### A search among crystals that contain niobium for a chosen density

I searched 16 crystals that contain niobium for a density of 12.20 g/cm³, allowing 0.20 g/cm³. The calculations were made with PET-OMAD-S in UPET 0.3.1, one candidate after another. The table below lists the mean atomic mass of each candidate, which was known beforehand:

```
candidate,structure,mean atomic mass (u)
TaNbRuN3,Amm2,69.5
TaNbAs2,Cm,105.9
TaNbBi2,Imm2,173.0
TiTa2NbAl8,Imm2,59.9
Nb2O5,Pmmn,38.0
HfNb2Si3,Cmmm,74.8
NbAg3,Fm-3m,104.1
HfNb3CN3,Pm-3m,63.9
BaNbO3,cubic perovskite,55.6
HfNbB4,Pmmm,52.4
NbGaC2,P-3m1,46.7
YNb,CsCl type,90.9
Nb3Ru2N5,R-3m,55.1
Nb2W,P-3m1,123.2
NbC,rock salt,52.5
HfTi2Ta2NbN6,Pmm2,67.8
```

Among crystals that contain niobium, a higher mean atomic mass has mostly gone together with a higher density in earlier results, and this guided the search.

The search began with TaNbRuN3, which gave 11.05 g/cm³.

That is too low, so I took a crystal with a higher mean atomic mass next: YNb, with a mean atomic mass of 90.9 u. It gave 6.73 g/cm³.

Contrary to the rule of thumb, YNb moved the result away from the target. The mean atomic mass clearly does not decide the matter alone, and the search went on. As the value was too low, I moved to TaNbBi2, whose mean atomic mass of 173.0 u is higher. It gave 12.82 g/cm³.

To bring the value down, the next crystal needed a lower mean atomic mass. I took Nb2W, with 123.2 u, and the result was 12.15 g/cm³.

The search can stop here, as this crystal matches the target value, 12.20 g/cm³.